We searched for the pressure at which YTaO4 (P-4m2) had a lattice parameter c of 5.241 Å, allowing a deviation of 0.008 Å. All runs used PET-OMAD-S in UPET. We could only run calculations at 0, 3, 6 and 12 GPa, so we limited the search to these settings.

As a starting point we chose 0 GPa. The result was 5.319 Å.
We were too high at this stage. Since pressure usually shortens the lattice parameters, we moved to 6 GPa, on the side that should correct this. That run gave 5.237 Å.
That was close enough, and the search ended here.